Among 14 crystals with the cubic perovskite structure, one with a longitudinal speed of sound of 3.53 km/s is sought. The tolerance is 0.20 km/s. Calculations run one by one with VASP 6.6.1 and PBE.

The following table shows the mean nearest-neighbour distance for each candidate. The values come from earlier calculations.

| candidate | mean nearest-neighbour distance (Å) |
|---|---|
| RbCdF3 | 2.4379 |
| BaRuO3 | 2.1867 |
| RbHgBr3 | 3.0577 |
| SrZrO3 | 2.2604 |
| CsCaF3 | 2.4817 |
| SnPbO3 | 2.2340 |
| KNiF3 | 2.2075 |
| NaSbO3 | 2.1447 |
| KCdCl3 | 2.8460 |
| MgSnO3 | 2.1795 |
| KMnF3 | 2.3005 |
| KZnF3 | 2.2373 |
| RbHgCl3 | 2.9034 |
| BaIrO3 | 2.2105 |

The choice of candidate follows a rule for crystals with the cubic perovskite structure. In earlier results, a larger mean nearest-neighbour distance mostly came with a lower longitudinal speed of sound.

1. The calculation for KMnF3 comes first. Its longitudinal speed of sound is 5.51 km/s.
2. The target is lower. Hence KCdCl3 is tried, whose mean nearest-neighbour distance is larger at 2.8460 Å. Its value is 4.01 km/s.
3. The linear estimate from the last two results is a mean nearest-neighbour distance of roughly 3.0206 Å. RbHgBr3, with 3.0577 Å, is the closest of those left, and its result is 2.65 km/s.
4. The last two results, joined by a straight line, suggest a mean nearest-neighbour distance of about 2.9207 Å. Among those left, RbHgCl3 (2.9034 Å) is closest, and it gives 3.13 km/s.

The search ends without a match. The results so far and the rule that guided the search place the wanted mean nearest-neighbour distance between 2.8460 Å and 2.9034 Å. No untried candidate has a mean nearest-neighbour distance in that range. The closest result was that of RbHgCl3, at 3.13 km/s.